Calculations with rigid-ion Morse in LAMMPS are used to determine the biaxial strain in the (001) plane at which the volume per atom of BaSrTi2O6 (P4/mmm) equals 12.63 Å³, within 0.02 Å³. It is assumed that runs are possible at -1.5, -0.75, 0, +0.75 and +1.5 % and at no other settings.

First, the calculation is carried out at -0.75 %. The result is 12.36 Å³. The next setting is fixed by the observation that stretching a crystal usually gives it more volume. As the present value is too low, the run is made at +0.75 %. It gives 12.54 Å³. If the last two points are joined by a straight line, the target is met at roughly +1.50 %. At +1.5 %, the nearest setting that can be used, the result is 12.63 Å³. Since this lies within the tolerance, no further run is needed.